Searching crystals of space group Cm that contain arsenic for a wanted minimum optical phonon frequency

To find a minimum optical phonon frequency of 64.0 cm⁻¹ within 2.0 cm⁻¹ among 12 crystals of space group Cm that contain arsenic, we calculated the candidates one at a time with PBEsol in VASP 6.6.1.

The mean nearest-neighbour distance of every candidate is already known from earlier calculations:

```
candidate    mean nearest-neighbour distance (Å)
Ga4SbAs2P                                  2.424
Al6SbAsP4                                  2.397
GaAl3As4                                   2.457
Ga5SbAs4                                   2.467
AlIn2SbAs2                                 2.561
AlGaInAs3                                  2.479
Ga5InSb3As3                                2.521
Al5InAs3P3                                 2.409
In4SbAs2P                                  2.613
In4As3P                                    2.595
Al4SbAs2P                                  2.439
Al4GaAsP4                                  2.374
```

For crystals of space group Cm that contain arsenic, earlier results point to a rule: a larger mean nearest-neighbour distance usually means a lower minimum optical phonon frequency. That guides the choice of candidates. A first calculation for In4As3P gives a minimum optical phonon frequency of 38.5 cm⁻¹. The result is below the target, so the next candidate should have a smaller mean nearest-neighbour distance. AlGaInAs3, with 2.479 Å, comes out at 60.5 cm⁻¹. From the last two results, a straight line suggests a mean nearest-neighbour distance of roughly 2.461 Å. We try GaAl3As4 (2.457 Å), the nearest remaining, and get 65.0 cm⁻¹. This crystal is the one we were after, and the search ends.